At which biaxial strain in the (11-20) plane does the minimum direct gap of MgSiO3 (R-3) come to 7.98 eV, to within 0.05 eV? This question is addressed through HSE06 calculations carried out in VASP. The available settings are limited to -3, -1.5, 0, +1.5 and +3 %, and calculations at intermediate values are not possible.

The initial run was made at 0 % and produced 8.31 eV.

As the value is too high and the direction of the dependence is not yet known, a second run followed at -1.5 %, with the result 8.50 eV.

A linear estimate from the last two results places the target at about +2.6 %. The run was made at +3 %, the closest setting available, and yielded 7.59 eV.

A straight line through the last two runs reaches the target at about +1.1 %. The nearest available setting is +1.5 %, which gave 7.99 eV.

This value agrees with the target of 7.98 eV within the tolerance, and the search ends here.